## Matching a chosen band gap within crystals of four elements

This search goes through 13 crystals of four elements one at a time, calculating the band gap with rSCAN in VASP, until one reaches 2.011 eV within 0.200 eV. Before these calculations, all structures were relaxed with r2SCAN. For guidance, the known mean atomic mass of each candidate:

| candidate | structure | mean atomic mass (u) |
|---|---|---|
| SrTiAl2O6 | R32 | 29 |
| AlGa2InP4 | Cm | 51 |
| SrCaTi2O6 | Fm-3m | 32 |
| Ti4Co7Si3Ge3 | R3m | 53 |
| ZrHfPb2O6 | P4/mmm | 78 |
| La3Y3Nb2O14 | C2 | 50 |
| HfTiW2Si4 | Pm | 88 |
| LaNb2AlO8 | Cm | 40 |
| ZnCdGe4O10 | Amm2 | 39 |
| Li6VBr2Cl6 | Fm-3m | 31 |
| SiGeN2O | P2_1 | 29 |
| K6ZnCdH10 | I-42m | 23 |
| Ba2VBiN4 | P4mm | 74 |

Earlier results for crystals of four elements show that those with a higher mean atomic mass mostly have a smaller band gap, which guides the choice here. Starting with Li6VBr2Cl6: 2.544 eV. Above target, hence a candidate with a higher mean atomic mass: ZnCdGe4O10, with 39 u, giving 2.053 eV. This crystal meets the target of 2.011 eV, so no further candidates need checking.